At which shear strain between [001] and [110] does the mean nearest-neighbour distance of SiO2 (rutile) reach 1.756 Å, within 0.001 Å? Calculations with MS0 in VASP 6.6.1 answer this question. For this search, the permitted settings are 0, +1.5, +3 and +4.5 % and no others.

With the first setting, 0 %, the value is 1.762 Å.

A value that is too high, from a first run at an extreme setting, leaves settings on one side only. Next in line was +1.5 %, which gave 1.756 Å.

This lies within the tolerance, and the search ends here.